Setting the in-plane stress of Ta3Al5 (Pmmm) by adjusting the biaxial strain in the (001) plane

This page records a search for the biaxial strain in the (001) plane at which the in-plane stress of Ta3Al5 (Pmmm) comes to -4.919 GPa, with a tolerance of 0.400 GPa. All runs use PBE in CP2K. The runs are restricted to -2, -1, +1 and +2 %. No other settings can be used.

We start at -1 %, which gives -2.357 GPa. The current value is too high. It is known that more stretching needs more tensile stress, so -2 % is the sensible next step. The run at -2 % gives -5.032 GPa.

The result lies within the tolerance, which ends the search after two runs. An interpolation between the runs puts exactly -4.919 GPa at roughly -1.96 %.